Using PBE in the unnamed code, I searched for the strain along [100] under uniaxial stress at which HfSi2N4 (Cc) has a density of 6.397 g/cm³, within 0.006 g/cm³. Settings other than -3.6, -2.4, -1.2 and 0 % could not be run, so only those values are covered.

The first run, at 0 %, gives 6.321 g/cm³. Here the physics helps: stretching a crystal usually lowers its density. With the current value too low, the search moves to −2.4 %, giving 6.400 g/cm³. Close enough: the result is within tolerance, and two runs were needed in total.